**The band gap of crystals of space group Cmc2_1 that contain nitrogen and the search for a target value**

Which of 10 crystals of space group Cmc2_1 that contain nitrogen has a band gap of 0.935 eV, within 0.200 eV? We calculated the band gap with PBE in VASP 6.6.1, one candidate at a time.

The table gives the mean atomic mass, known beforehand for all candidates.

```
candidate	mean atomic mass (u)
Al2GaN3	27.62
NaSi2N3	20.20
B3P2N	18.06
Al3GaP2N2	30.08
AlB2N3	15.10
RuMoN2	56.26
Ti2N2O	27.95
Al2InN3	35.13
In2BN3	47.08
AlGa2N3	34.74
```

We guided the choice by a trend seen in earlier results for crystals of space group Cmc2_1 that contain nitrogen. Those with a higher mean atomic mass mostly show a smaller band gap. We began with NaSi2N3, which gives 4.186 eV. The value is too high. The next candidate, In2BN3, has a higher mean atomic mass of 47.08 u and gives 0.838 eV. It is therefore the crystal we were looking for. The search took two runs.